### A wanted formation energy within a set of crystals of space group Fm-3m

Here we search 12 crystals of space group Fm-3m for a formation energy of -4.154 eV/atom within 0.100 eV/atom. We run PBEsol calculations in Quantum ESPRESSO 7.5, one candidate after the other. For each candidate, the mean nearest-neighbour distance is known from previous calculations. We list these values first.

| candidate | mean nearest-neighbour distance (Å) |
|---|---|
| Fe3Pd | 2.53 |
| Sr6GeO8 | 2.26 |
| YScF6 | 2.03 |
| YPb2PS6 | 2.47 |
| V3W | 2.60 |
| KIn3 | 3.29 |
| La2HfZnO6 | 2.17 |
| NbVIr6 | 2.72 |
| KGa3 | 3.02 |
| Ba2ScBiO6 | 2.26 |
| Li6MgCl8 | 2.51 |
| KHf2BiO6 | 2.21 |

The search is guided by a trend seen in earlier results for crystals of space group Fm-3m, where a larger mean nearest-neighbour distance mostly goes with a higher formation energy.

The search starts at Ba2ScBiO6, and the formation energy we obtain is -2.491 eV/atom.

That is too high, so we turn to a crystal with a smaller mean nearest-neighbour distance: YScF6, with 2.03 Å. It gives -4.094 eV/atom.

This result agrees with -4.154 eV/atom within the tolerance, and the search ends with this crystal after two runs.